# Picking one of the silicon-doped crystals by its substitution energy

I looked for a crystal among 8 silicon-doped crystals whose substitution energy is 1.405 eV to within 0.020 eV, computing one at a time with MACE-MPA-0 in MACE 0.3.16. Previous calculations provide the change in volume per atom for each candidate, listed below.

| candidate | crystal structure | defect | change in volume (%) |
|---|---|---|---|
| Al3GaAs2P2 | Pm | Si-doped, cell of 32 atoms | −1.05 |
| Al6Sb3As2P | P3m1 | Si-doped, cell of 48 atoms | −1.17 |
| Al2InAsP2 | P3m1 | Si-doped, cell of 54 atoms | −0.02 |
| Ga5SbAs4 | Cm | Si-doped, cell of 30 atoms | −0.31 |
| PdGe | Pnma | Si-doped, cell of 32 atoms | −0.71 |
| Ga4AsP3 | R-3m | Si-doped, cell of 32 atoms | −0.39 |
| Ga5BAs6 | Pmm2 | Si-doped, cell of 24 atoms | −0.36 |
| Al4GaSb2As3 | R3m | Si-doped, cell of 30 atoms | −1.55 |

Among silicon-doped crystals, those with a larger change in volume per atom have mostly had a higher substitution energy in earlier results. That guides which candidate to try.

1. Starting with Si-doped Ga5SbAs4: 0.881 eV.
2. As the value fell short of the target, Si-doped Al2InAsP2, whose change in volume per atom is larger at −0.02 %, was calculated next and gave 1.412 eV.

This crystal fits, so the search stops.